Calculations with SevenNet-0 in SevenNet are performed on one candidate at a time to find which of 13 crystals of space group I-4 has a maximum zone-centre phonon frequency without LO shift of 806 cm⁻¹, within 20 cm⁻¹. Earlier calculations provide the mean nearest-neighbour distance for each candidate, as summarized below.

```
candidate,mean nearest-neighbour distance (Å)
ZrHfGeSnO8,1.95
ZrHfGe2O8,1.85
YV2AlO8,1.82
AlIn4As5,2.58
ZnAgAsO4,1.86
MgAg2SiS4,2.30
YV2InO8,1.85
Ca2WTeO8,1.95
Mg2SiSnSb4,2.71
Cd4SiGeO8,1.87
LuYV2O8,1.85
Lu2NbVO8,1.90
AlPO4,1.57
```

Earlier results indicate that, within crystals of space group I-4, the maximum zone-centre phonon frequency without LO shift mostly falls as the mean nearest-neighbour distance rises: those with a larger mean nearest-neighbour distance have a lower maximum zone-centre phonon frequency without LO shift. The search was directed on this basis. Calculation of ZrHfGe2O8 as the first candidate yields 725 cm⁻¹. The value is too low, and YV2AlO8, having a smaller mean nearest-neighbour distance of 1.82 Å, is therefore examined. It gives 813 cm⁻¹. The target of 806 cm⁻¹ is reached within the tolerance, and the search was completed after two runs with this crystal.